For ZnO (wurtzite), the biaxial strain in the plane normal to [001] is sought at which the pressure equals 4.50 GPa to within 0.20 GPa. The runs are done with PBE in the unnamed plane-wave code. The available settings are limited to -3, -2.4, -1.8, -1.2 and -0.6 %.

The first run, at -0.6 %, gives 0.85 GPa. It is known that stretching a crystal lowers the pressure in it. The value so far being too low, -1.2 % was chosen next and gave 1.72 GPa. A straight line through the last two runs reaches the target at about -3.12 %. The nearest available setting, -3 %, gives 4.39 GPa. The value is close enough to the target, so no further run is needed. The search took three runs.